Matching the band gap to a target across crystals that contain zinc

One of 15 crystals that contain zinc is wanted whose band gap is 0.61 eV within 0.10 eV. The band gap comes from AM05 runs in Quantum ESPRESSO, one crystal per run. Relaxation of the structures had been done earlier, with PBE.

For all candidates, the mean atomic mass is known in advance:

```
candidate	structure	mean atomic mass (u)
Ti4ZnCd	Cmmm	61.5
Zn4CdSe5	I-4m2	76.9
Mg3ZnO4	R-3m	25.3
Zn4CdTe5	I-4m2	101.2
ZnSO4	F-43m	26.9
ZnCdPt2F12	P-1	49.7
ZnHgTeS	Pmm2	106.4
Ca2ZnCdSe4	P4/mmm	71.7
Ca2ZnCdO4	P4/mmm	40.2
Zn2SeS	P-4m2	60.4
ZnCu	CsCl type	64.5
Mg3ZnO4	P4/mmm	25.3
ZnHgTeSe	Pmm2	118.1
CaZnCd2O4	Pm	49.3
Ca2ZnCdS4	P4/mmm	48.3
```

Earlier results for crystals that contain zinc show that those with a higher mean atomic mass mostly have a smaller band gap. This guides the choice of candidates.

The first candidate is ZnCu, with a band gap of 0.00 eV.

The value falls short of the target, so the next candidate has a lower mean atomic mass. CaZnCd2O4, at 49.3 u, gives 0.67 eV.

This crystal is the one sought, and the search ends here.